The aim is to find the pressure at which SiGe (P3m1) attains a maximum zone-centre phonon frequency without LO shift of 439.02 cm⁻¹ (tolerance 1.00 cm⁻¹). Calculations with HSE06 in the unnamed code are used to answer this. Results can be obtained at 0, 1.5, 3, 4.5 and 6 GPa. Intermediate or additional settings are not available.

The search begins at 4.5 GPa, which gives 441.30 cm⁻¹. A second run is needed to find the direction, the first value being too high. It is made at 6 GPa and gives 447.20 cm⁻¹. Since the previous step was in the wrong direction, the search turns to 3 GPa. The result is 435.14 cm⁻¹. Although the target of 439.02 cm⁻¹ lies between the results for the neighbouring settings 3 GPa and 4.5 GPa, neither is within the tolerance. The closest result belongs to 4.5 GPa, namely 441.30 cm⁻¹. By linear interpolation, the target would be reached at approximately 3.9 GPa.